We run MACE 0.3.16 with MACE-MPA-0 at several values of the biaxial strain in the (110) plane until the volume per atom of CaO (rock salt) lies within 0.040 Å³ of 14.101 Å³. Runs are possible only at -3.6, -2.4, -1.2 and 0 %, and the search therefore stays within this set.

Starting at −1.2 %, we find 13.860 Å³. So far the value is too low. We know that stretching a crystal usually gives it more volume. The next run therefore uses 0 % and returns 14.105 Å³. The result meets the target of 14.101 Å³ within the tolerance, so the search stops here.